# The biaxial strain in the (100) plane at which Zr2CN (P4/mmm) reaches the wanted Fermi velocity

The Fermi velocity of Zr2CN (P4/mmm) should come to 8.07 ×10⁵ m/s, within 0.02 ×10⁵ m/s. I searched for the biaxial strain in the (100) plane that does this, using PBEsol+SOC in FLEUR. Before these runs, the structures were relaxed with a different method, PBEsol. Keep in mind that the settings are limited to -1.5, 0, +1.5 and +3 %.

I began with a run at +3 %. It came out at 7.74 ×10⁵ m/s. My first run was at an end of the range. The value came out too low. That leaves settings on one side only, so I moved to 0 %. It gives 8.02 ×10⁵ m/s. The step helped but fell short. So I went further, to -1.5 %. That gave 8.08 ×10⁵ m/s. This lies within the tolerance of the target. The search took three runs.